Runs with HSE06 in VASP were used to locate the biaxial strain in the (110) plane at which the band gap of GaCuSe2 (I-42d) equals 1.367 eV to within 0.008 eV. The set of possible settings is fixed: -1.6, -0.8, 0, +0.8 and +1.6 %.

I started at 0 %, which gives 1.425 eV. That is too high, and one run does not show which way to go, so the second run is at +0.8 %. It gives 1.381 eV. The change was in the right direction but fell short, so I continued to +1.6 %, which gives 1.342 eV. Settings +0.8 % and +1.6 % are neighbours, and their results enclose 1.367 eV. Neither is close enough. The nearest result is 1.381 eV, from +0.8 %. Drawing a straight line between the two, the target would be reached near +1.09 %.